For Sr2ZrPbO6 (P4/mmm), the pressure giving a minimum direct gap of 1.532 eV within 0.010 eV is located by calculations with PBEsol in Quantum ESPRESSO. Runs can be performed at 0, 1.5, 3 and 4.5 GPa, and at no other setting.

The first run, at 0 GPa, gives 1.280 eV. The first run used the extreme setting at one end of the available range, and its value was already too low. Only settings on one side of it could therefore raise the value, and the next run used 1.5 GPa, which gave 1.368 eV. A linear estimate based on the last two runs points to about 4.3 GPa, and the nearest available setting, 4.5 GPa, yields 1.537 eV. The result agrees with the target of 1.532 eV within the tolerance, so no further runs were made.